**Matching a target formation energy within crystals that contain tantalum**

The study searches 11 crystals that contain tantalum for one with a formation energy of -2.0231 eV/atom, within 0.1000 eV/atom. We compute the formation energy for one candidate after another, using PBE in VASP.

Earlier calculations give the mean nearest-neighbour distance of each candidate, as the table lists.

```
candidate           mean nearest-neighbour distance (Å)
Ta3AlC2 (P6_3/mmc)                                2.310
TaAl (P4/mmm)                                     2.835
Ti2TaPd3Ge3 (Amm2)                                2.572
TaV2C3 (Immm)                                     2.108
Ta6GaPb (Pm-3)                                    2.690
Zr2TaNbSi4 (Pmmm)                                 2.647
TaNbO5 (Pmc2_1)                                   1.864
YTaO4 (C2/m)                                      1.984
HfTaNb2N4 (P4mm)                                  2.211
Ti3TaO8 (P2/m)                                    1.965
Li2TaZnO4 (P-6m2)                                 1.961
```

Earlier work on crystals that contain tantalum shows the formation energy mostly rising together with the mean nearest-neighbour distance, so candidates with a larger mean nearest-neighbour distance are expected to have a higher formation energy.

1. We begin with Zr2TaNbSi4, which gives -0.4019 eV/atom.
2. Since the value lies above the target, we choose a smaller mean nearest-neighbour distance and calculate HfTaNb2N4 (2.211 Å), which gives -1.1664 eV/atom.
3. Too high. The next candidate, Li2TaZnO4, has a smaller mean nearest-neighbour distance (1.961 Å) and yields -2.0490 eV/atom.

That matches the target of -2.0231 eV/atom, and the search stops after three runs.